Using G0W0@PBE in ABINIT 10.8.3, the minimum direct gap of 10 crystals that contain lanthanum is calculated one candidate at a time until one lies within 0.1 eV of 3.0 eV. The structures used here had been relaxed with PBE in a previous step. Each candidate's mean atomic mass is known beforehand and is given here.

```
candidate,structure,mean atomic mass (u)
LaAlO3,cubic perovskite,42.8
LaAlO3,P3m1,42.8
LaYS3,P3m1,64.8
La2AsClF2,P4mm,71.0
La2O3,P6/mmm,65.2
LaNbO4,P-4m2,49.3
La2Se2S,P-6m2,93.6
LaScO3,cubic perovskite,46.4
LaTaO4,P-4m2,64.0
NaLaAsI,P4/mmm,90.9
```

Since earlier results for crystals that contain lanthanum mostly pair a higher mean atomic mass with a smaller minimum direct gap, the candidates are chosen accordingly.

The search begins with LaAlO3 (P3m1). Its minimum direct gap is 3.6 eV. This is too high, so a crystal with a higher mean atomic mass is next: LaNbO4, with a mean atomic mass of 49.3 u. It gives 2.9 eV. With a result inside the tolerance, this is the crystal sought, found after two runs.